**A target elastic constant C13 among crystals that contain strontium**

Using UPET with PET-MAD-S 1.6, the workflow calculates the elastic constant C13 of 11 crystals that contain strontium one by one until it finds a value of 33.2 GPa, within 1.0 GPa.

The table below lists the volume per atom of each candidate, as known from earlier calculations.

| candidate | volume per atom (Å³) |
|---|---|
| SrZnNF (P4/nmm) | 14.25 |
| SrMg2P2 (P-3m1) | 23.22 |
| SrHfCl2 (P-3m1) | 21.39 |
| BaSrBi (I4/mmm) | 41.38 |
| SrMgCl4 (R-3m) | 24.78 |
| Sr3Te2O9 (R-3c) | 13.72 |
| SrGa2 (P6/mmm) | 25.37 |
| RbSr2AsI2 (P-6m2) | 39.38 |
| SrLa (WC type) | 42.57 |
| SrAgSeBr (P4/nmm) | 26.20 |
| BaSrMg4Sb4 (P-3m1) | 31.37 |

For crystals that contain strontium, a larger volume per atom has mostly been found together with a lower elastic constant C13 in earlier results. The search uses this to decide which candidate to calculate next.

1. Starting the search, SrHfCl2 is calculated first and gives 16.5 GPa.
2. Since the result lies below the target, a crystal with a smaller volume per atom is taken next: Sr3Te2O9, at 13.72 Å³, which gives 33.5 GPa.

This crystal is therefore the one the search was looking for, and the search ends after two runs.